# Finding the biaxial strain in the (001) plane that gives MgO2 (Pa-3) a set density

We want the biaxial strain in the (001) plane at which the density of MgO2 (Pa-3) reaches 3.323 g/cm³, within 0.010 g/cm³. GAM calculations in VASP 6.6.1 answer this. The runs exist for -4.5, -3, -1.5 and 0 %, and for no other settings.

We start at 0 %. The result is 3.193 g/cm³. Here stretching a crystal usually lowers its density. Our result is too low, so -1.5 % is the sensible next step. It yields 3.261 g/cm³. Fit a straight line to the last two points. It predicts the target at about -2.9 %. At -3 %, the nearest setting, we obtain 3.328 g/cm³. This meets the target of 3.323 g/cm³. The search ends.